This memo describes a search among 10 films with (11-20) faces for a crystal whose ionisation energy is 6.4 eV, within 0.1 eV. Each candidate is calculated in turn with r2SCAN in the unnamed plane-wave code. For each candidate, the band gap has been calculated before. These values are collected in the table below.

| candidate | crystal structure | film | band gap (eV) |
|---|---|---|---|
| Zn4SeS3(11-20) | P3m1 | 9.6 Å | 2.9 |
| Sc2BiP(11-20) | P6_3/mmc | 3.8 Å | 0.9 |
| Zn2SeS(11-20) | P3m1 | 3.9 Å | 3.4 |
| Mg2Zn2SeS3(11-20) | P3m1 | 7.9 Å | 3.2 |
| GdScO3(11-20) | – | 7 Å, Sc at the surface | 3.2 |
| ZnTe(11-20) | P6_422 | 11.4 Å | 0.8 |
| Al2O3(11-20) | R3m | 7.5 Å | 4.0 |
| Ga2In3As5(11-20) | R3m | 4.2 Å | 1.9 |
| CaCu2S2(11-20) | P-3m1 | 15.4 Å | 1.6 |
| BP(11-20) | wurtzite | 4.7 Å | 0.4 |

Since earlier results for films with (11-20) faces mostly pair a larger band gap with a higher ionisation energy, the band gap of each candidate serves as a guide to its ionisation energy. The search begins with CaCu2S2(11-20). Its ionisation energy is 4.0 eV. The result is below the target. We therefore move to a crystal with a larger band gap, namely Zn2SeS(11-20) (3.4 eV), which gives 6.4 eV. That value is close enough to 6.4 eV, so this crystal is the one sought, found after two runs.